Among 10 crystals of 5 elements, we want one whose maximum zone-centre phonon frequency without LO shift is 367.56 cm⁻¹, within 40.00 cm⁻¹. The maximum zone-centre phonon frequency without LO shift is calculated for each candidate in turn, with PBEsol in the unnamed plane-wave code.

For each candidate, the mean nearest-neighbour distance from earlier calculations is listed below.

\begin{tabular}{lrr}
\hline
candidate & structure & mean nearest-neighbour distance (Å) \\
\hline
MgAg2GeSe2S2 & Fmm2 & 2.37 \\
ZnCuAgGeS4 & I-4 & 2.30 \\
Sc3Al3Ga5BN12 & P31m & 1.87 \\
CuAg2C3S3N3 & Cm & 1.51 \\
Zn3CdSiSnO8 & R3m & 1.89 \\
Ca4AlGa3Si4H4 & P3m1 & 2.07 \\
ZrTaNbVC4 & R3m & 2.19 \\
Ba4AlGa3Si4H4 & P3m1 & 2.13 \\
BaCaInRuO6 & F-43m & 2.13 \\
LiCdAgSiS4 & I-4 & 2.27 \\
\hline
\end{tabular}

Among crystals of 5 elements, those with a larger mean nearest-neighbour distance mostly have a lower maximum zone-centre phonon frequency without LO shift, judging by earlier results. That shapes which candidate we try. Our first run is on BaCaInRuO6, which gives 803.97 cm⁻¹. Since the value is too high, we try MgAg2GeSe2S2, which has a larger mean nearest-neighbour distance of 2.37 Å. Result: 341.11 cm⁻¹. So this is the one, and the search ends here.